Target strain normal to the plane of Si6Ge5C (P3m1): scan over biaxial strain in the (0001) plane

We searched for the biaxial strain in the (0001) plane that brought the strain normal to the plane of Si6Ge5C (P3m1) to -1.2 %, within 0.1 %, using PBEsol calculations in GPAW. The available settings were -3, -1.5, +1.5 and +3 %, and no runs were made at other values.

The first run, at +1.5 %, gave -0.6 %. Because a crystal that is stretched in a plane usually gets thinner across it, a value that was too high pointed towards +3 %. The run at +3 % gave -1.2 %. The value fell within the tolerance around the target of -1.2 %, which ended the search.